The question is which biaxial strain in the (0001) plane gives ZnGeO3 (R-3) a maximum zone-centre phonon frequency without LO shift of 735.39 cm⁻¹, within 3.00 cm⁻¹. Runs at several settings with r2SCAN in the unnamed plane-wave code answer it. For reference, the available settings are -2.4, -1.2, 0, +1.2 and +2.4 %, and no others.

The first run, at 0 %, gives 708.03 cm⁻¹. Since the result is too low and the direction is not yet known, the next run is at +2.4 %. It yields 680.68 cm⁻¹.

A linear estimate from the last two runs puts the target near −2.4 %. The closest setting that can be used is −2.4 %, and it gives 736.56 cm⁻¹. The value is now close enough to 735.39 cm⁻¹, and the search ends after three runs.